Searching among crystals of space group C2/m that contain oxygen for a crystal with a chosen density

Target for this search: a density of 7.04 g/cm³, within 0.10 g/cm³, among 12 crystals of space group C2/m that contain oxygen. Candidates are calculated in turn with MACE-MPA-0 in MACE.

Known values of mean atomic mass for the candidates are collected below.

```json
[
  {"candidate": "Zr3Hf2O10", "mean atomic mass (u)": 52.7},
  {"candidate": "YAlSi2O7", "mean atomic mass (u)": 25.8},
  {"candidate": "IrRu3O8", "mean atomic mass (u)": 52.0},
  {"candidate": "LaAlO3", "mean atomic mass (u)": 42.8},
  {"candidate": "MgZnCdO3", "mean atomic mass (u)": 41.7},
  {"candidate": "Hf2Ge3O10", "mean atomic mass (u)": 49.0},
  {"candidate": "Hf2Al2O7", "mean atomic mass (u)": 47.5},
  {"candidate": "TiZnO3", "mean atomic mass (u)": 32.2},
  {"candidate": "BaMg2Hg3O6", "mean atomic mass (u)": 73.6},
  {"candidate": "Sr2HfTaO6", "mean atomic mass (u)": 63.1},
  {"candidate": "ScAlCu2O4", "mean atomic mass (u)": 32.9},
  {"candidate": "Zr3HfO8", "mean atomic mass (u)": 48.3}
]
```

Guiding the choice is a rule from earlier results for crystals of space group C2/m that contain oxygen: a higher mean atomic mass mostly comes with a higher density. The search begins with TiZnO3, which gives 4.45 g/cm³. The value lies below the target. A candidate with a higher mean atomic mass is needed. Zr3Hf2O10, at 52.7 u, gives 7.80 g/cm³. Joining the last two results by a straight line gives a mean atomic mass of about 48.0 u. Zr3HfO8, with 48.3 u, is nearest among those left and yields 7.10 g/cm³. Here the result is within the tolerance around the target 7.04 g/cm³, so this is the crystal sought.